This entry searches 10 crystals that contain germanium for a shear modulus of 103.33 GPa. A deviation of 3.00 GPa is accepted. Each candidate is calculated in turn with PET-MAD-S 1.6 in UPET. Each candidate has a volume per atom from earlier calculations. These values are collected in the table.

| candidate | structure | volume per atom (Å³) |
|---|---|---|
| SiGe2Pb | R3m | 26.46 |
| Nb3GeSnC3 | Pm | 16.94 |
| HfPtGe | half-Heusler | 19.12 |
| ZnCdCu4Ge2Te8 | C2 | 28.01 |
| GeSn | Pmma | 29.11 |
| ZrGe | rock salt | 20.40 |
| WMoSi3Ge | Pm | 13.73 |
| TiW3Ge8 | Pm | 15.83 |
| CaGe3Se2S2 | P4/mmm | 22.44 |
| HfSi3Ge2C2 | Pmm2 | 16.00 |

For crystals that contain germanium, the volume per atom and the shear modulus tend to move in opposite directions. A larger volume per atom usually means a lower shear modulus. The search uses this pattern.

The search starts with ZnCdCu4Ge2Te8. The result is 21.30 GPa. The target is higher. Hence Nb3GeSnC3 is tried, whose volume per atom is smaller at 16.94 Å³. Its value is 29.66 GPa. The value is too low. The search moves to a smaller volume per atom. For TiW3Ge8, with 15.83 Å³, the result is 102.31 GPa. This crystal is the one that was looked for.